The aim is to find the biaxial strain in the (111) plane at which the density of SiSn (zinc blende) equals 4.815 g/cm³, within a tolerance of 0.020 g/cm³. The calculations use PET-MAD-S 1.6+D3(BJ) in UPET 0.3.1. The set of settings at which calculations were possible is limited to -4.5, -3, -1.5 and 0 %.

At 0 %, the initial run yields 4.510 g/cm³. The search has so far produced a value that is too low. As stretching a crystal usually lowers its density, the next run is made at -3 %, which returns 4.704 g/cm³. On a linear estimate from the last two points, the target should be reached at roughly -4.7 %. At -4.5 %, the nearest setting available, the calculation gives 4.812 g/cm³. With this result inside the tolerance, the search is complete after three runs.